# Screening crystals of space group Pmmm by net spin moment per atom

This search goes through 9 crystals of space group Pmmm one at a time, calculating the net spin moment per atom with vdW-DF-cx in VASP, until one reaches 1.4 μB within 0.1 μB. The mean nearest-neighbour distance of each candidate is already known from earlier calculations:

```
candidate   mean nearest-neighbour distance (Å)
NiPtRhRu                                   2.64
FeCoNiPd                                   2.53
FeCoNiPt                                   2.55
MnFe2Ni                                    2.43
CoNiPtRu                                   2.56
MnNiPtRu                                   2.58
Mn2Fe4CoNi                                 2.43
MnFe2Co                                    2.42
MnFeCoNi                                   2.45
```

The choice is guided by earlier results for crystals of space group Pmmm: in these, a larger mean nearest-neighbour distance usually comes with a smaller net spin moment per atom.

First up is MnNiPtRu: its net spin moment per atom comes out at 0.7 μB. Since the value falls short, we chose FeCoNiPd, with a smaller mean nearest-neighbour distance of 2.53 Å, and obtained 1.4 μB. That identifies the crystal sought, and no further candidates are needed.